For Li2AuSn (F-43m), we vary the biaxial strain in the (111) plane until the in-plane stress matches 3.18 GPa to within 0.40 GPa, calculated with r2SCAN in GPAW 26.7.0. Only the settings -2.4, -1.2, +1.2 and +2.4 % are admissible for the calculations.

Starting from -2.4 %, the calculation gives -3.78 GPa. The value obtained so far is too low. It is known that more stretching needs more tensile stress, so the search moves to -1.2 % and obtains -1.82 GPa. A straight line through the last two runs reaches the target at about +1.9 %. The nearest available setting, +2.4 %, gives 3.38 GPa. This value falls inside the tolerance, which concludes the search.